Calculations with PBE+D3(BJ) in Quantum ESPRESSO are used to find the biaxial strain in the (0001) plane that brings the mean nearest-neighbour distance of Bi6Te5Se (P3m1) to 3.072 Å within 0.001 Å. Calculations are available only at the following settings: -3, -2, -1 and 0 %.

At 0 %, the initial run gives 3.080 Å.

The value so far is too high. Since stretching a crystal usually moves its atoms apart, the next run uses -1 %, which gives 3.072 Å. This meets the tolerance, and the search is complete after two runs.